Finding the biaxial strain in the (001) plane at which AlGaIn2Sb4 (Fmm2) has a desired volume per atom

To establish the biaxial strain in the (001) plane at which the volume per atom of AlGaIn2Sb4 (Fmm2) equaled 31.72 Å³ to within 0.03 Å³, a series of MACE-MPA-0+D3(BJ) calculations was run in MACE 0.3.16. Only the settings -1.5, -0.75, 0, +0.75 and +1.5 % were available for the calculations.

The first run, at 0 %, gave 31.56 Å³. It is known that stretching a crystal usually gives it more volume. As the current value was too low, +1.5 % was tried next and yielded 31.88 Å³. A linear estimate from the last two runs placed the target near +0.75 %. The run at +0.75 %, the closest available setting, yielded 31.72 Å³. The target of 31.72 Å³ was thus met within the tolerance, and no further runs were made.